This search goes through 10 crystals of space group P-3m1 one at a time, calculating the Debye temperature with PBE in VASP 6.6.1, until one reaches 344.53 K within 20.00 K.

The volume per atom of each candidate is known from earlier calculations:

| candidate | volume per atom (Å³) |
|---|---|
| Al3Rh2Ir | 13.59 |
| YIn2N3 | 13.60 |
| YGa2N3 | 11.44 |
| MgZn2Se2S | 18.94 |
| GaIn2SbAs2 | 24.05 |
| CaCd2P2 | 22.79 |
| BaCd2Sb2 | 33.52 |
| YAl2N3 | 10.52 |
| CaMg2As2 | 23.72 |
| Mg2GeO4 | 11.36 |

Earlier results for crystals of space group P-3m1 show that those with a larger volume per atom mostly have a lower Debye temperature, which guides the choice here.

1. The first candidate is BaCd2Sb2, and its Debye temperature comes out as 171.60 K.
2. The value falls short, so we pick GaIn2SbAs2, with a smaller volume per atom of 24.05 Å³. Result: 195.43 K.
3. Below target, hence a candidate with a smaller volume per atom: MgZn2Se2S, with 18.94 Å³, giving 334.29 K.

This crystal meets the target of 344.53 K, so no further candidates need checking.